# Pressure as a control on the mean nearest-neighbour distance of VMo3SeS7 (Cm)

This search targets a mean nearest-neighbour distance of 2.376 Å, within 0.001 Å, for VMo3SeS7 (Cm). The variable is the pressure, and PBE+D3(BJ) calculations in the unnamed code supply each value. We restrict the runs to 0, 2, 4 and 6 GPa, and no intermediate settings are computed.

A first run at 0 GPa returns 2.383 Å. The search now has a value that is too high. Because pressure usually brings the atoms closer together, it turns to 4 GPa, and this run produces 2.368 Å. From the last two runs, a linear estimate gives about 1.9 GPa. The nearest setting we can use is 2 GPa, which yields 2.375 Å. The value now falls within the tolerance, which ends the search after three runs.